The aim of this part was to find the shear strain between [010] and [100] at which the band gap of SiGe (Pmma) reached 0.48 eV, within 0.02 eV. To answer this, calculations were run with G0W0@PBE in VASP. For the geometry, structures that had previously been relaxed with PBE were used. Because runs were possible at 0, +1.8, +3.6 and +5.4 % only, the search was restricted to this set of settings.

The first setting tried was +3.6 %, and the result was 0.61 eV. The value was above the target. Since one run could not show the direction, a second run was made at +1.8 %, which gave 0.74 eV. A linear estimate based on the last two runs gave about +5.4 %. The run at the nearest available setting, +5.4 %, gave 0.48 eV. This was within the tolerance of the target, so the search ended.